## Mg2AlAgS4 (I-42m) and the thickness of a film with (100) faces needed for a target ionisation energy

At which thickness of a film with (100) faces does the ionisation energy of Mg2AlAgS4 (I-42m) reach 6.932 eV, within 0.003 eV? Calculations with HSE06 in the unnamed code answer this. Only the settings 5.7, 8.5, 11.3 and 14.2 Å are available for calculation.

We start at 8.5 Å and obtain 6.912 eV. Too low. To find the direction, we add a run at 14.2 Å and obtain 6.934 eV. This result lies close enough to the target of 6.932 eV, and the search ends after two runs.